Using rev-vdW-DF2 in VASP, the bulk modulus is calculated for candidates from 11 crystals of the CsCl type in turn until one lies within 7 GPa of 62 GPa. The following values of the volume per atom come from earlier calculations on the candidates.

```
candidate,volume per atom (Å³)
AlPt,14.6
PbSe,26.4
YIn,26.0
TlI,37.1
CoGe,12.5
AlNi,11.9
AlIr,13.6
RuSi,12.6
AlCo,11.4
AlRu,13.4
YZn,22.3
```

The candidates are crystals of the CsCl type. For such crystals of the CsCl type, earlier results link a larger volume per atom with a lower bulk modulus in most cases. The choice relies on this link. AlNi is calculated first and gives 164 GPa. The result is too high, so the next candidate has a larger volume per atom: YZn, at 22.3 Å³. It gives 64 GPa. The calculation for YZn gives 64 GPa, which meets the target of 62 GPa after two runs.